Goal: a maximum zone-centre phonon frequency without LO shift of 875 cm⁻¹, within 30 cm⁻¹. Candidates: 9 crystals that contain strontium. Method: MACE-MPA-0+D3(BJ) in MACE, one candidate per run. Each candidate has a known mean atomic mass, as follows:

| candidate | structure | mean atomic mass (u) |
|---|---|---|
| Sr2ZrHfO6 | Amm2 | 54 |
| SrAl2SnO6 | I-42m | 36 |
| SrSc2B2O7 | R32 | 26 |
| SrCa2Te3 | P-3m1 | 92 |
| Sr2HfPbO6 | P4/mmm | 66 |
| SrCaHf2O6 | P4mm | 58 |
| SrTi2SnO6 | Fm-3m | 40 |
| BaSrSeO | P4/mmm | 80 |
| Sr2HfTiO6 | I4/m | 50 |

Earlier results for crystals that contain strontium give a useful rule. A higher mean atomic mass mostly comes with a lower maximum zone-centre phonon frequency without LO shift. So the mean atomic mass guides the choice.

We calculate BaSrSeO first. It gives 188 cm⁻¹. This is too low. So the next crystal should have a lower mean atomic mass. We take SrAl2SnO6, with mean atomic mass 36 u. It gives 732 cm⁻¹. The result is below the target. Next: a crystal with a lower mean atomic mass, namely SrSc2B2O7 (26 u). Result: 1192 cm⁻¹. Result: no match. By the search rule and the data so far, the mean atomic mass should lie between 26 u and 36 u. The remaining candidates all fall outside this range. Closest result: SrAl2SnO6, with 732 cm⁻¹.